Searching over the biaxial strain in the (0001) plane for a wanted volume per atom in HfMoSe4 (P-3m1)

The target for HfMoSe4 (P-3m1) is a volume per atom of 21.94 Å³, within 0.05 Å³. The setting to find is the biaxial strain in the (0001) plane, and PBE+D3(BJ) calculations in GPAW are used for it. Keep in mind that runs are restricted to -0.75, 0, +0.75 and +1.5 %.

The search begins at −0.75 %, with a result of 21.58 Å³.

So far the result is too low. We know that stretching a crystal usually gives it more volume. That points to +0.75 %, which gives 22.10 Å³.

A straight line through the last two runs reaches the target at about +0.29 %. The nearest available setting is 0 %, which gives 21.84 Å³.

Between 0 % and +0.75 % there are no other settings, and the target of 21.94 Å³ lies between their results. Neither result is within the tolerance, so no setting fits. The best we have is 0 %, giving 21.84 Å³. A linear estimate places the target near +0.29 %.